### Finding the pressure that gives Zr2HfO6 (Immm) the lattice parameter c we want

At what pressure does the lattice parameter c of Zr2HfO6 (Immm) reach 10.57 Å, to within 0.01 Å? In this example we answer that question with PBEsol calculations in VASP 6.6.1. Each calculation has to use one of the settings listed here: 0, 4, 8, 12 and 16 GPa.

The first run, at 0 GPa, gives 10.72 Å.

So far the value is too high. Since pressure usually shortens the lattice parameters, the next setting to try is 8 GPa, which gives 10.61 Å.

Fitting a straight line to the last two runs puts the target at about 10.9 GPa. Running at the nearest available setting, 12 GPa, we obtain 10.57 Å.

The result is close enough to the target value of 10.57 Å, so no further runs are needed.